The question was which of 10 crystals of space group R3 would give a minimum direct gap of 0.770 eV, with a tolerance of 0.100 eV. Candidates were calculated one after the other with PBEsol in SIESTA. The table below gives the volume per atom for each candidate, taken from calculations made earlier.

```
candidate   volume per atom (Å³)
Li2ZrMoO6                   10.7
NaLiNb2Se6                  23.1
Sc2AlInO6                   11.0
MgZnSi2O6                    9.0
K2BiSbO6                    16.5
InSnPS6                     20.3
NaLiNb2S6                   20.1
LaAl2SbO6                   10.9
NaLiNb2O6                   11.4
Sc3GaO6                     11.1
```

Among crystals of space group R3, earlier results indicated that the minimum direct gap was mostly smaller where the volume per atom was larger. The search was guided by this.

1. First, K2BiSbO6 was calculated, giving a minimum direct gap of 1.556 eV.
2. With the result too high, we chose NaLiNb2S6, whose volume per atom of 20.1 Å³ was larger. Its calculation gave 0.770 eV.

This was the crystal in question, found after two runs.